# On the share of P replaced by As required for a chosen volume per atom in InP (zinc blende)

We determine the share of P replaced by As at which the volume per atom of InP (zinc blende) reaches 26.31 Å³ to within 0.20 Å³, using PBE calculations in GPAW. The search is restricted to the discrete settings 0, 25, 50, 75 and 100 %.

The search begins at 50 %, where the value is 27.83 Å³.

The value so far is above the target. To establish the direction of change, a second run is made at 25 %, returning 27.02 Å³.

A linear estimate based on the last two runs places the target near 3 %. The closest setting available is 0 %, which yields 26.28 Å³.

The result agrees with 26.31 Å³ to within the tolerance, so the search ends here, after three runs in total.

All calculations are summarised in the following table, in chronological order.

| share replaced (%) | volume per atom (Å³) |
|---|---|
| 50 | 27.83 |
| 25 | 27.02 |
| 0 | 26.28 |